# Determination of the strain along [001] under uniaxial stress at which NiPtGe2 (P2_1/c) attains a target volume per atom

Calculations with PBEsol in the unnamed code were used to find the strain along [001] under uniaxial stress that brings the volume per atom of NiPtGe2 (P2_1/c) to 14.53 Å³ within 0.01 Å³. Calculations are available only at -3.6, -2.4, -1.2 and 0 %.

The search starts at 0 %, with a result of 14.63 Å³.
Because stretching a crystal usually gives it more volume and the present value is too high, setting −2.4 % was taken next. It gave 14.56 Å³.
A linear estimate based on the last two runs gives about −3.4 %. Of the available settings, −3.6 % is closest. It yields 14.53 Å³.
The result agrees with the target of 14.53 Å³ within the tolerance, so no further runs were made.